At which pressure does the band gap of LiF (rock salt) reach 11.090 eV, within 0.090 eV? I answered this with PBEsol calculations in Elk 10.4.9. All structures come from an earlier relaxation with r2SCAN. I have 0, 5, 10 and 20 GPa to choose from when setting up runs, and nothing in between.

Starting at 0 GPa, I get 9.229 eV. The next run uses 5 GPa and gives 9.751 eV. I chose it because the first run, made at the extreme setting, gave a result that was too low, so only settings on one side were left. By a straight line through the two latest results the target lies at about 17.8 GPa. At 20 GPa, the closest available, I get 11.044 eV. That is within the tolerance, so the search ends here.